Search among bismuth-doped crystals for a crystal with the wanted substitution energy

We are looking for a crystal with a substitution energy of 1.526 eV, give or take 0.200 eV, among 11 bismuth-doped crystals. Each candidate is calculated in turn with PET-OMat-S, using UPET.

Earlier calculations give the following values of distance to the site's neighbours for the candidates.

```
candidate   crystal structure                             defect  mean distance to neighbours (Å)
HfTeSe                      –  Bi-doped, sheet, cell of 36 atoms                           3.0987
SrAlSi                  P-6m2         Bi-doped, cell of 24 atoms                           2.7230
Si2Ge3Sn                I-4m2         Bi-doped, cell of 30 atoms                           2.7475
MgPbTeSe                  R3m         Bi-doped, cell of 28 atoms                           3.1272
Ta6Ni16Si7              Fm-3m         Bi-doped, cell of 29 atoms                           2.4586
WMo3N4                  P-3m1         Bi-doped, cell of 32 atoms                           2.4438
SiGe                     P2/m         Bi-doped, cell of 24 atoms                           2.6757
Cd2GeSnO6                  R3         Bi-doped, cell of 40 atoms                           2.2094
Si4SnC5                  P3m1         Bi-doped, cell of 40 atoms                           2.1872
Ca3GeO                   Imma         Bi-doped, cell of 30 atoms                           3.4446
HfC                 rock salt         Bi-doped, cell of 32 atoms                           2.4381
```

As a guide: in earlier results for bismuth-doped crystals, a larger distance to the site's neighbours usually came with a lower substitution energy.

1. A first run on Bi-doped WMo3N4 returns a substitution energy of 5.498 eV.
2. That is too high, so a crystal with a larger distance to the site's neighbours is next: Bi-doped HfTeSe, whose distance to the site's neighbours is 3.0987 Å. It gives 1.669 eV.

This is within tolerance, so the answer is Bi-doped HfTeSe, with 1.669 eV against a target of 1.526 eV. In all, two runs were needed.